### Tuning the mean nearest-neighbour distance of GaBAsN (P-6m2) by strain along [11-20] under uniaxial stress

The task is to determine the strain along [11-20] under uniaxial stress that brings the mean nearest-neighbour distance of GaBAsN (P-6m2) to 1.8827 Å, allowing a deviation of 0.0006 Å. Each run is an LDA calculation in CP2K. Consider only -1, 0, +1 and +2 %, since runs at any other setting are not possible here.

At 0 %, the calculation yields 1.8810 Å. The current result is too low. It is known that stretching a crystal usually moves its atoms apart. The search therefore moves to +1 %, which gives 1.8829 Å.

This lies within the tolerance, and the search ends. The exact value 1.8827 Å corresponds, by interpolation between runs, to about +0.89 %.